To find a crystal with a formation energy of -3.47 eV/atom (tolerance 0.10 eV/atom) among 12 crystals of space group P2_1/c, we calculated candidates individually with r2SCAN in VASP 6.6.1.

The mean nearest-neighbour distance of each candidate, known from earlier calculations, is listed in the following table.

```
candidate,mean nearest-neighbour distance (Å)
TiGeO4,1.898
TaSN,2.224
Pt5Se4,2.449
CoPdGe2,2.371
CaMgTe4,2.869
YScAl2O6,1.836
Ag2Te,2.865
Pt5Te4,2.579
CaMg2WO6,1.971
CsSb,3.356
Pt5S4,2.357
Ba2TaBiO6,2.191
```

Among crystals of space group P2_1/c, a larger mean nearest-neighbour distance has mostly gone with a higher formation energy in earlier results. The search was guided by this relation.

The first candidate, TiGeO4, gives a formation energy of -2.57 eV/atom.

Being too high, the value calls for a smaller mean nearest-neighbour distance. For YScAl2O6, with 1.836 Å, the result is -3.42 eV/atom.

With this result within the tolerance, the crystal meets the target of -3.47 eV/atom, and no further candidates were examined.